In this exercise I search 13 crystals of space group R3m for an effective hole mass of 0.222 mₑ, within 0.020 mₑ, calculating one candidate at a time with r2SCAN+rVV10 in VASP 6.6.1. Before these calculations, I relaxed the crystal structures with a different method, PBEsol. Earlier calculations give the minimum direct gap for each candidate, as listed here.

| candidate | minimum direct gap (eV) |
|---|---|
| Cd5Se2S3 | 1.1 |
| Cu2IBr | 1.0 |
| Sc2AlIn2N5 | 2.0 |
| Rb2TeBr3Cl3 | 2.7 |
| Y2ScAlN4 | 1.5 |
| ZrSiC2 | 1.3 |
| HgPb3Te4 | 0.9 |
| Zn5Se2S3 | 2.0 |
| Sc2AlGa2N5 | 1.8 |
| Mg5Se2S3 | 3.3 |
| Si2GeN4 | 3.2 |
| Cd5Te4Se | 0.8 |
| Al2AsP | 2.5 |

In earlier results for crystals of space group R3m, the minimum direct gap and the effective hole mass mostly rise together: a larger minimum direct gap usually means a larger effective hole mass. I let this guide the search.

Starting with Cu2IBr, I find 0.503 mₑ. I need a lower value, so I go to a crystal with a smaller minimum direct gap. For Cd5Te4Se, with 0.8 eV, I get 0.212 mₑ. It matches the target of 0.222 mₑ within the tolerance, so this is the crystal I was looking for.